### Hunting for a particular density among crystals that contain molybdenum

Calculations with PBEsol in Quantum ESPRESSO, made one candidate at a time, are used to find which of 12 crystals that contain molybdenum reaches a density of 11.78 g/cm³, within 0.30 g/cm³.

For every candidate, the mean atomic mass is known in advance:

```
candidate,structure,mean atomic mass (u)
Ti3W2MoSi3,I4mm,76.83
MoAs,Pnma,85.44
WMoN2,R-3m,76.95
CrMo,CsCl type,73.97
NbMoSiC,Pmn2_1,57.24
CrMo2N3,P-6m2,47.65
PtIrMo6,Pm-3,120.38
MoPb2,P6_422,170.12
Ti2WMoSi4Ge4,C2,64.87
HfMoO5,Cm,50.63
TiVMoC2,R3m,43.76
Nb3AlPtMo3,Pmm2,98.58
```

For crystals that contain molybdenum, past results indicate that the mean atomic mass and the density tend to rise together. A higher mean atomic mass therefore points to a higher density, which informs the next choice.

We start with Ti3W2MoSi3, which gives 8.71 g/cm³.

Too low, so we turn to a higher mean atomic mass, choosing PtIrMo6 (120.38 u), which gives 13.22 g/cm³.

Joining the last two results with a straight line gives a mean atomic mass of about 106.47 u for the target, and among the remaining crystals Nb3AlPtMo3 (98.58 u) lies nearest. Its result is 10.29 g/cm³.

So the search stops short. Taken together with the rule that has guided it, the results so far place the wanted mean atomic mass between 98.58 u and 120.38 u, and not one of the candidates left to try lies there. Of everything calculated, PtIrMo6 came nearest, with 13.22 g/cm³.